Our task is to find, among 9 films with (001) faces, a crystal with an electron affinity of 3.4 eV, within 0.1 eV. Each candidate gets its own r2SCAN calculation in VASP. Earlier calculations already give the band gap of each candidate, so we list them here.

```
candidate      crystal structure             film  band gap (eV)
Pb3TeSe2(001)               Immm           13.2 Å          1.208
Si(001)                     Ia-3  6.7 Å, H-capped          1.045
AuTeI(001)                P2_1/c            7.1 Å          1.551
MgF2(001)                   Pa-3            4.9 Å          6.753
NbAlO4(001)                 C2/m           18.5 Å          3.663
LuVO4(001)                I4_1/a            5.5 Å          3.355
MgS(001)               rock salt           12.9 Å          3.400
Si3Ge2(001)                 C2/m  5.4 Å, H-capped          2.426
SnSe(001)              rock salt           15.0 Å          0.239
```

Among films with (001) faces, a larger band gap mostly goes with a smaller electron affinity, judging by earlier results. That guides our choice here. Our first calculation, for LuVO4(001), gives an electron affinity of 4.4 eV. That is too high, so we pick a crystal with a larger band gap: MgF2(001), at 6.753 eV, which gives 2.0 eV. Too low. We move to a smaller band gap and take NbAlO4(001), whose band gap is 3.663 eV. It gives 3.5 eV. That is the one we want, so we stop the search after three runs.